Task: find which of 12 crystals that contain hafnium has a volume per atom of 10.6 Å³, within 0.3 Å³. Volume per atom is calculated one candidate at a time with PBEsol in VASP. Known mean atomic mass for all candidates is listed below.

```json
[
  {"candidate": "HfNbS4", "structure": "P-4m2", "mean atomic mass (u)": 67},
  {"candidate": "ZrHfGe2O8", "structure": "P-4m2", "mean atomic mass (u)": 45},
  {"candidate": "ScHfSiGe", "structure": "Pmn2_1", "mean atomic mass (u)": 81},
  {"candidate": "HfPtSi4", "structure": "Amm2", "mean atomic mass (u)": 81},
  {"candidate": "Hf3Si2Ge2SnO16", "structure": "C2", "mean atomic mass (u)": 46},
  {"candidate": "HfSnO4", "structure": "P4/nbm", "mean atomic mass (u)": 60},
  {"candidate": "BaHfAl2O6", "structure": "P4/mmm", "mean atomic mass (u)": 47},
  {"candidate": "Sr3HfTi2O9", "structure": "Cmmm", "mean atomic mass (u)": 45},
  {"candidate": "La2HfPbO6", "structure": "R-3", "mean atomic mass (u)": 76},
  {"candidate": "ZrHfN", "structure": "Cmmm", "mean atomic mass (u)": 95},
  {"candidate": "Hf6Ga2Re", "structure": "P-62m", "mean atomic mass (u)": 155},
  {"candidate": "Hf2WMoN4", "structure": "C2/m", "mean atomic mass (u)": 87}
]
```

For crystals that contain hafnium, earlier results link a higher mean atomic mass to a larger volume per atom in most cases. This trend guides which candidate comes next.

The search starts with Hf3Si2Ge2SnO16: volume per atom is 10.0 Å³. BaHfAl2O6 follows, chosen for its higher mean atomic mass of 47 u. Result: 10.4 Å³. With this result inside the tolerance, this crystal is the answer. The search ends.